Which of these 10 crystals of three elements reaches a minimum direct gap of 0.58 eV? A miss of up to 0.06 eV is allowed. We compute the minimum direct gap of one candidate after another, using PBEsol in VASP. Each candidate's formation energy is already known from earlier work. Here they are.

| candidate | structure | formation energy (eV/atom) |
|---|---|---|
| Sc4In3N7 | Cm | -1.0866 |
| RbAsF6 | R-3 | -2.4657 |
| MgSiAs2 | I-42d | -0.2865 |
| MgZn7S8 | Pm | -0.8815 |
| Ca4P2O | I4/mmm | -1.7300 |
| YH2F | P4/mmm | -1.5023 |
| Ge6Te5S | P1 | -0.1085 |
| WSnO5 | C2 | -1.9177 |
| VPO5 | Cc | -2.3357 |
| MgCd2S3 | P3m1 | -0.8816 |

We use a rule from earlier results for crystals of three elements. A higher formation energy usually comes with a smaller minimum direct gap. This guides the choice.

1. First up is WSnO5, with a result of 2.44 eV.
2. The result is above the target. We move to MgZn7S8, with a higher formation energy of -0.8815 eV/atom. Its result is 2.22 eV.
3. A higher formation energy should bring the value down. So we try Ge6Te5S, at -0.1085 eV/atom. The result is 0.56 eV.

That is the crystal we wanted. It took three runs.